You vary the strain along [100] under uniaxial stress for Sr2ScNbO6 (I4/m) until its mean nearest-neighbour distance comes to 2.113 Å within 0.001 Å. The calculations run in SIESTA with WC. Only the settings -1.5, 0, +1.5 and +3 % are available for runs.

Run one uses +3 % and returns 2.123 Å. So far the result is too high. We know that stretching a crystal usually moves its atoms apart. This tells us which side to search, and the next run uses 0 %, which gives 2.119 Å. The value moved toward the target but did not reach it. You continue to −1.5 % and get 2.113 Å. That meets the target within the tolerance. The search ends here, after three runs.

The following table gathers the runs described above, in the order in which they ran.

```
strain (%)  mean nearest-neighbour distance (Å)
3                                         2.123
0                                         2.119
−1.5                                      2.113
```